### Candidates among crystals of space group R-3m that contain nickel with a prescribed Young's modulus

Here the aim was a Young's modulus of 242 GPa, within 3 GPa, among 10 crystals of space group R-3m that contain nickel. Each candidate was calculated in turn at the MEAM level in LAMMPS.

As a starting point, the following table gives the volume per atom of each candidate from earlier calculations.

```
candidate,volume per atom (Å³)
Fe5Ni,13.58
Fe4CoNi2,11.61
Ni3Pd4,13.36
Fe4Ni,11.65
NiCu4,11.61
CoNi3,10.96
AlNi,12.85
Ni4Pd,11.91
Fe2CoNi2,11.34
MnFeCo3Ni3,11.24
```

For crystals of space group R-3m that contain nickel, earlier results indicate that the Young's modulus is mostly lower where the volume per atom is larger. This served as a guide in the search.

1. Starting with AlNi, we obtain a Young's modulus of 162 GPa.
2. Being too low, the value calls for a smaller volume per atom. For MnFeCo3Ni3, with 11.24 Å³, the result is 218 GPa.
3. The result falls short of the target. Moving to a smaller volume per atom, we calculated CoNi3 (10.96 Å³) and obtained 242 GPa.

This crystal is therefore the one sought, and the search ended after three runs.